To find the biaxial strain in the (001) plane that gives Cu12Sn3Sb (Pmm2) a strain normal to the plane of 2.0 % (within 0.2 %), I ran a series of PBE calculations in VASP. Only the following settings can be run: -1.5, -0.75, +0.75 and +1.5 %.

Starting at +0.75 %, the calculation gives -1.0 %.

The value so far is too low. Since a crystal that is stretched in a plane usually gets thinner across it, the next setting to try is -1.5 %, which gives 1.9 %.

That falls within the tolerance around the target, which ends the search.